Which biaxial strain in the (001) plane gives BiSCl (Pnma) a minimum direct gap of 3.083 eV, within 0.010 eV? Runs with PBE0@PBE in GPAW 26.7.0 are used to find it. The structures used here come from an earlier relaxation with PBE+D3(BJ). Runs are available only at -1.5, 0, +1.5 and +3 %.

The first run, at 0 %, gives 3.200 eV. This lies above the target. A single run cannot show the trend, so the next run is at +1.5 %. The result is 3.132 eV. A straight line through the last two results meets the target near +2.6 %. The run at +3 % gives 3.089 eV. This is within the tolerance of the target, so the search stops.